**Tuning the mean nearest-neighbour distance of Se (P3_121) by biaxial strain in the (0001) plane**

Target: a mean nearest-neighbour distance of 2.3754 Å for Se (P3_121), within 0.0006 Å. Calculations with r2SCAN+D3(BJ) in the unnamed plane-wave code search over biaxial strain in the (0001) plane. Runs can be made at 0, +1, +2 and +3 % and at no other settings.

Starting at 0 % gives 2.3830 Å. The first run used the extreme setting and gave a value that is too high, so only settings on one side remain. The next is +1 %, which gives 2.3800 Å. The last two runs, joined by a straight line, point to about +2.5 %. +3 % is the closest available and gives 2.3743 Å. The target lies between the results at +1 % and +3 %, so +2 % is next. It gives 2.3771 Å. No available setting hits 2.3754 Å. The results for the neighbours +2 % and +3 % bracket it without either falling within tolerance. The best is +3 % at 2.3743 Å. Linear interpolation estimates about +2.6 %.